The question is which of 9 crystals that contain tellurium has a density of 7.804 g/cm³, within 0.100 g/cm³. The density is calculated with r2SCAN+rVV10 in VASP, one candidate at a time. Already known for every crystal is the mean atomic mass, given in the table below.

```
candidate,mean atomic mass (u)
Ge2Bi2Te5 (P-3m1),133.5
Bi4AsTe4Br (C2/m),150.1
AgBiTe2 (R3m),143.0
PbTe (NiAs type),167.4
In2TeSe (R3m),109.1
Ti2Te2C (I4/mmm),72.6
IrTe2 (CdI2 type),149.1
PbTe (CsCl type),167.4
NbReTe4 (P-6m2),131.6
```

To pick the next candidate, it helps that earlier results for crystals that contain tellurium show the density mostly rising with the mean atomic mass: a higher mean atomic mass tends to mean a higher density. The first candidate is IrTe2, and its density comes out as 10.114 g/cm³. Since the result is above the target, I picked In2TeSe, with a lower mean atomic mass of 109.1 u, and got 5.558 g/cm³. From a linear estimate, the target should be near a mean atomic mass of 128.8 u. Among the remaining crystals, NbReTe4 (131.6 u) is closest and gives 8.213 g/cm³. After three runs, I have to report no hit. The guiding rule, together with what the runs gave, puts the mean atomic mass of the wanted crystal between 109.1 u and 131.6 u, with 7.804 g/cm³ as the aim. No candidate left untried falls there. Nearest was NbReTe4, with 8.213 g/cm³.